Our goal is a crystal with a density of 4.77 g/cm³, allowing 0.50 g/cm³ either way. There are 14 crystals of two elements to choose from, and each calculation, done with revPBE in VASP 6.6.1, covers one of them.

Each candidate's mean atomic mass is known in advance and listed here.

| candidate | structure | mean atomic mass (u) |
|---|---|---|
| Si5C3 | P-43m | 22.06 |
| NbRh | P4/mmm | 97.91 |
| SiGe | NiAs type | 50.36 |
| AgIr | WC type | 150.05 |
| Pd2Ge | P6_3/mmc | 95.16 |
| Si7Ge | P-4m2 | 33.65 |
| RuSi2 | fluorite | 52.41 |
| AlPt | CsCl type | 111.03 |
| Pt2Ge | P6_3/mmc | 154.26 |
| WMo | CsCl type | 139.90 |
| ZrSe | NiAs type | 85.10 |
| GaP | wurtzite | 50.35 |
| Si5Ge | Imm2 | 35.51 |
| MoSi | Cmmm | 62.02 |

To choose the next candidate, we use a trend from earlier results for crystals of two elements: where the mean atomic mass is higher, the density is mostly higher too.

1. As a first try we take Si5C3. The calculated density is 2.86 g/cm³.
2. Since the result is too low, Si5Ge comes next. Its mean atomic mass of 35.51 u is higher. The calculation gives 2.78 g/cm³.
3. So Si5Ge did not behave as the rule of thumb predicts. The mean atomic mass does not tell the whole story, but we continue the search. Being below the target, the result points to a higher mean atomic mass. For RuSi2 (mean atomic mass 52.41 u), the calculation gave 5.65 g/cm³.
4. Using a linear estimate through the last two points, we aim for a mean atomic mass of about 47.23 u. That leads us to GaP, with 50.35 u, and the result is 3.94 g/cm³.
5. This is too low, so a crystal with a higher mean atomic mass is chosen next: SiGe, with a mean atomic mass of 50.36 u. It gives 4.46 g/cm³.

The result is close enough, so the search can stop here with this crystal.